# Screening crystals of space group I4/mmm by density

Task: which of 11 crystals of space group I4/mmm has a density of 4.1 g/cm³, within 0.3 g/cm³? We calculate the density with MACE-MPA-0 in MACE, one candidate at a time.

The mean atomic mass of each candidate is already known. It is listed below.

```
candidate,mean atomic mass (u)
Sc3Al2N5,25.89
Nb2VCN2,46.13
Sc2GaN3,33.61
CaLi2Ta2O7,43.99
EuRh2Si2,82.79
CeNi2Ge2,80.55
Fe2Ni,56.79
Hf2TiN3,74.48
NaCuO,34.18
Cu3Pd5,90.34
SrS2,50.58
```

For crystals of space group I4/mmm, earlier results show that a higher mean atomic mass mostly goes with a higher density. We use this to pick the next candidate. We start with Fe2Ni. Its density comes out as 8.1 g/cm³. The value is above the target. So the next crystal should have a lower mean atomic mass. Sc3Al2N5 has 25.89 u, and it gives 4.1 g/cm³. So this crystal is the one we wanted. We stop.